Problem: find the biaxial strain in its plane at which the effective electron mass of MoTeSe (single layer) reaches 0.51 mₑ within 0.01 mₑ. The effective electron mass is calculated with r2SCAN in GPAW. The set of permitted settings is restricted to 0, +1.2, +2.4 and +3.6 %.

Run 1: at 0 %, result 0.60 mₑ. With +2.4 %, the next run gives 0.48 mₑ. This setting was chosen because the first run, made at the outermost available setting, gave a value above the target, which leaves settings on one side only. The results at 0 % and +2.4 % lie on either side of the target. A run at +1.2 %, between them, gives 0.51 mₑ. With this result the target of 0.51 mₑ is reached within the tolerance, and the search stops.

The following table lists each run described above, in the order performed.

```json
[
  {"strain (%)": 0, "electron mass (mₑ)": 0.60},
  {"strain (%)": 2.4, "electron mass (mₑ)": 0.48},
  {"strain (%)": 1.2, "electron mass (mₑ)": 0.51}
]
```